For NbMo (Cmmm), the aim was to find the thickness of a film with (010) faces at which the mean nearest-neighbour distance reaches 2.7382 Å, to within 0.0010 Å. The calculations were made with SevenNet-0 in SevenNet. Please keep in mind that the runs are restricted to 6.9, 9.2, 11.5 and 13.8 Å.

The calculation at 6.9 Å, the first of the series, gave 2.7301 Å. 11.5 Å was tried next, because the first run, made at the end of the range of settings, gave a value that was too low and left candidates on one side only. It gave 2.7497 Å. The target therefore lies between the results at 6.9 Å and 11.5 Å, so the next run was at 9.2 Å, between the two. It gave 2.7382 Å. As this is within the tolerance, no further runs were needed. The search took three runs in total.

All runs referred to so far appear in the table below, in the sequence in which they were performed.

```
thickness (Å)  mean nearest-neighbour distance (Å)
6.9                                         2.7301
11.5                                        2.7497
9.2                                         2.7382
```